Calculations with PBE in CP2K are used to search 13 films with (010) faces for one with an ionisation energy of 6.6 eV, within 0.2 eV. Only one candidate is calculated at a time. For each candidate, the band gap has been calculated previously. These values are collected in the table.

```
candidate        crystal structure             film  band gap (eV)
Si2GeC(010)                     Cm            3.4 Å            0.9
In3SbAsP(010)                 Imm2            4.4 Å            1.0
YF3(010)                      Pnma            3.5 Å            6.8
Si3GeC4(010)                    Cm            7.1 Å            0.3
YScInN3(010)                  Imm2            4.7 Å            1.4
Li2TaNbO6(010)                Amm2            6.6 Å            3.9
Ge2N2O(010)                 Cmc2_1            8.8 Å            1.6
GeSnO4(010)                 P2_1/c            7.0 Å            1.6
ZrGeO4(010)                   Cmmm           13.5 Å            1.1
AlGaIn2Sb4(010)                 Cm            4.5 Å            1.1
Zn2CdO3(010)                  Imm2           10.2 Å            0.8
Si5Ge(010)                    Imm2  5.8 Å, H-capped            1.6
Ba2Sn(010)                    Pnma           11.4 Å            0.2
```

Earlier results for films with (010) faces show that those with a larger band gap mostly have a higher ionisation energy. This is used to guide the choice of the next candidate.

A first calculation is made for Si3GeC4(010), giving 4.8 eV.

As the result is too low, Ge2N2O(010) is taken next, its band gap of 1.6 eV being larger. The calculation gives 6.5 eV.

This result is within the tolerance of the target, so the search among the crystals is complete.